The search seeks, among 8 crystals of space group P4mm, one with a longitudinal speed of sound of 6.19 km/s to within 0.04 km/s, calculating each candidate in turn with r2SCAN in the unnamed plane-wave code.

For each candidate the mean atomic mass is known beforehand:

```
candidate  mean atomic mass (u)
TaWSi2Ge2                    94
TaAlCoRu                     92
TiMoGe2                      72
TiTaW2                      149
TiAlRhRu                     70
TiTaAlMo                     88
PtRhIr2                     171
TiAlIrRu                     92
```

Earlier results for crystals of space group P4mm show that those with a higher mean atomic mass mostly have a lower longitudinal speed of sound, which guides the choice of candidates.

The first candidate, PtRhIr2, gives a longitudinal speed of sound of 5.26 km/s. Since the value is too low, TaWSi2Ge2 follows, with its lower mean atomic mass of 94 u. The result is 6.20 km/s. It is thus the crystal sought, found after two runs.